The study searches 10 crystals of space group Imm2 that contain oxygen for one with a formation energy of -1.0729 eV/atom, within 0.1000 eV/atom. We compute the formation energy for one candidate after another, using MACE-MPA-0 in MACE 0.3.16.

Each candidate already has a calculated volume per atom, shown in the table.

```
candidate      volume per atom (Å³)
HfAl2PbO6                    10.960
AgAu3Bi4O8                   18.562
Zn4SnO5                      13.643
BaSrZr2O6                    14.919
KNa2AuO2                     21.276
ZrSiGeSnO8                   10.938
NaLaRu2O6                    12.040
BaSr2CaZr4O12                15.009
Zn3TeO2                      16.382
CaMgCuO3                     11.625
```

Earlier work on crystals of space group Imm2 that contain oxygen shows the formation energy mostly rising together with the volume per atom, so candidates with a larger volume per atom are expected to have a higher formation energy.

BaSr2CaZr4O12 comes first and gives -3.3406 eV/atom.

Too low. The next candidate, KNa2AuO2, has a larger volume per atom (21.276 Å³) and yields -0.8875 eV/atom.

Too high. The next candidate, AgAu3Bi4O8, has a smaller volume per atom (18.562 Å³) and yields -0.8742 eV/atom.

Against expectation from the volume per atom, the value for AgAu3Bi4O8 lies further from the target. We carry on with the search. Since the value lies above the target, we choose a smaller volume per atom and calculate Zn3TeO2 (16.382 Å³), which gives -1.0199 eV/atom.

It is the crystal the search is after, so no further candidate is checked.